Finding the pressure at which Sn2SeS (Pmn2_1) attains a chosen lattice parameter a

I sought the pressure at which the lattice parameter a of Sn2SeS (Pmn2_1) reaches 4.011 Å within 0.004 Å, using r2SCAN+rVV10 calculations in the unnamed plane-wave code. Calculations can be carried out only at the following settings: 0, 2, 4 and 6 GPa.

The first run, at 0 GPa, gave 4.041 Å. It is known that pressure usually shortens the lattice parameters. As my value so far was too high, I moved to 4 GPa, where the calculation gave 3.999 Å.

The last two runs, joined by a straight line, point to about 2.9 GPa. At 2 GPa, the closest available setting, I obtained 4.021 Å. No available setting reached the target. The neighbouring settings 2 GPa and 4 GPa gave results on either side of 4.011 Å, but neither fell within the tolerance. The closer of the two was 2 GPa, with 4.021 Å, and a linear interpolation between them places the target at about 2.9 GPa.